# Picking a crystal by density from crystals of three elements

I go through 9 crystals of three elements one by one, calculating the density with PBE in VASP, until one is within 0.20 g/cm³ of 4.37 g/cm³.

The mean atomic mass of each candidate, known before the search:

```
candidate,mean atomic mass (u)
Al3InN4 (I-42m),31.47
BaMoC2 (P4/mmm),64.33
Lu2Si3P (P-3m1),77.53
ZrZnN (P4/mmm),56.87
GeSn2P2 (I-4m2),74.40
LiSi2N2 (Cmmm),18.22
Nb2SiO2 (P4/mbm),49.18
BeBCl2 (P-3m1),22.68
AuW2N3 (P6/mmm),101.11
```

My choice follows earlier results for crystals of three elements, in which a higher mean atomic mass mostly came with a higher density.

1. The first crystal I calculate is LiSi2N2, with a density of 2.98 g/cm³.
2. Since the value is too low, I pick Al3InN4, whose mean atomic mass is higher at 31.47 u. Result: 4.43 g/cm³.

It matches 4.37 g/cm³ within the tolerance, so this is the crystal I wanted.